This section describes a search for the pressure that brings the volume per atom of Si2GeO6 (C222) to 13.91 Å³, within 0.20 Å³. All runs use rigid-ion Morse in LAMMPS. Runs can be carried out at 0, 5, 10 and 20 GPa only.

At 20 GPa, the starting point, the calculation returns 9.94 Å³. The present value is too low. As pressure lowers the volume per atom, the appropriate next setting is 5 GPa. The calculation at this setting gives 14.35 Å³. As the values at 5 GPa and 20 GPa lie on either side of the target, 10 GPa is taken as the next setting, with the result 13.88 Å³. The deviation from 13.91 Å³ is within the tolerance. The search is therefore complete after three runs. The setting at which the value would equal 13.91 Å³ exactly is, by interpolation, about 9.68 GPa.